Calculations with GFN1-xTB in tblite 0.8.0 were used to find the biaxial strain in the (0001) plane at which the volume per atom of NbSi5Ge3C3 (P3m1) came to 16.79 Å³, to within 0.04 Å³. Runs were available for 0, +1.2, +2.4 and +3.6 %, and only for these.

At 0 %, the starting point, the result was 16.54 Å³.

The value so far was too low. Because stretching a crystal usually gives it more volume, the next run used +1.2 %, which gave 16.78 Å³. This was within the tolerance, and the search ended after two runs.